The aim was to find the biaxial strain in the (0001) plane at which the density of ZrHfCN (P-6m2) reached 10.06 g/cm³, within 0.02 g/cm³. This was determined by calculations with PBE in Quantum ESPRESSO. The calculations were restricted to -3, -2, -1 and 0 %, and no other settings were available.

The search began at 0 %, where the result was 9.89 g/cm³. The current value was too low, and because stretching a crystal usually lowers its density, the search turned to the side this implied. At -2 % the result was 10.22 g/cm³. A straight line through the last two results reached the target at about -1.0 %. The nearest available setting was -1 %, which gave 10.05 g/cm³. The value was within the tolerance, so the search concluded after three runs.